## Matching a desired substitution energy among point defects in crystals that contain zinc

Which of 9 point defects in crystals that contain zinc has a substitution energy of 1.0 eV, within 0.2 eV? To find out, the substitution energy is calculated with HSE06 in the unnamed code, one candidate at a time.

Earlier calculations already provide the change in volume per atom of each candidate, listed in the table below.

| candidate | crystal structure | defect | change in volume (%) |
|---|---|---|---|
| BaZnSnSb2 | Cmc2_1 | Se-doped, cell of 30 atoms | −0.817 |
| Zn2BiSbO6 | R-3 | F-doped, cell of 30 atoms | 3.235 |
| ZnO | rock salt | Se-doped, cell of 54 atoms | 3.421 |
| KZn2BBr2O3 | R32 | Cd-doped, cell of 63 atoms | 1.055 |
| Zn2PN3 | Cmc2_1 | Se-doped, cell of 36 atoms | 4.702 |
| ZrZnN2 | P3m1 | Ge-doped, cell of 36 atoms | 3.163 |
| Mg2Zn2HgSe5 | I-4m2 | As-doped, cell of 50 atoms | 0.302 |
| La2Zn2SbAsO2 | P4mm | Cd-doped, cell of 32 atoms | 1.065 |
| Cu2ZnSnS4 | I-4 | Ni-doped, cell of 32 atoms | −0.752 |

Earlier results for point defects in crystals that contain zinc offer a useful guide: among them, a larger change in volume per atom mostly goes with a higher substitution energy. That pattern shapes the choice of which candidate to try.

The calculation begins with Se-doped BaZnSnSb2 and returns −0.6 eV.

That is too low, so the next candidate should have a larger change in volume per atom: Cd-doped KZn2BBr2O3, with 1.055 %. It gives 0.9 eV.

This time the result is 0.9 eV, so Cd-doped KZn2BBr2O3 meets the target after two runs.